Problem: which of 16 crystals that contain aluminium has a density of 4.04 g/cm³, within 0.20 g/cm³? The density is calculated with LAK in VASP 6.6.1, one candidate at a time. Already available for every candidate is its mean atomic mass:

```
candidate      structure  mean atomic mass (u)
AlCo           CsCl type                 42.96
ScAl2InO6             R3                 30.97
Sc2AlN3            P-3m1                 26.49
Al4SbAs3            Pmm2                 56.81
Al2InN3             P3m1                 35.13
TiAl3               Cmmm                 32.20
Ti4AlGaC2          P-6m2                 39.02
AlAuSe2            P-3m1                 95.47
GaAlN2             P-6m2                 31.18
Al2Au       antifluorite                 83.64
AlP          zinc blende                 28.98
Sc2Al2InN5          R-3m                 32.87
LaScAl2O6            R32                 33.38
AlWCN               P3m1                 59.21
Li2AlRh            F-43m                 35.94
GaAlP2             P-4m2                 39.66
```

For crystals that contain aluminium, earlier results suggest that a higher mean atomic mass mostly comes with a higher density. The candidates are picked with this in mind.

The first candidate is ScAl2InO6, with a density of 5.05 g/cm³.

Above the target: a lower mean atomic mass is needed, and Sc2AlN3, at 26.49 u, gives 4.16 g/cm³.

This is the crystal that was looked for, so the search ends here.